Which of 12 crystals that contain oxygen has a formation energy of -2.06 eV/atom, within 0.06 eV/atom? The formation energy is calculated for one candidate at a time, with PBEsol in GPAW.

The volume per atom of every candidate is known from earlier calculations. It is listed in the following table.

```
candidate  structure  volume per atom (Å³)
Na3MnPCO7     P2_1/m                 11.98
LuScSi2O7         C2                 12.02
ReW3O12         I4mm                 13.66
WSiO4          F-43m                 22.23
YTaO4           C2/c                 12.04
MgSn3O4       P2_1/m                 15.27
HfSn3O8        P-4m2                 11.26
CaCdC2O6         R-3                 11.77
SrCaTi2O6       Imm2                 11.50
AgPO3            R3m                 13.70
HfNbO4          Cmmm                 12.13
HfRuPb2O6       I4mm                 13.05
```

The search was guided by earlier results for crystals that contain oxygen. In these, the formation energy is mostly higher where the volume per atom is larger.

First, WSiO4 is tried. It gives a formation energy of -1.78 eV/atom.

This exceeds the target. MgSn3O4 is chosen next, since its volume per atom of 15.27 Å³ is smaller. The result is -1.60 eV/atom.

Contrary to the rule of thumb, MgSn3O4 gives a result further from the target. The volume per atom does not account for everything. The search continues. We need to bring the value down, so the next crystal should have a smaller volume per atom. We pick ReW3O12 (13.66 Å³) and get -2.06 eV/atom.

This crystal is therefore the one sought.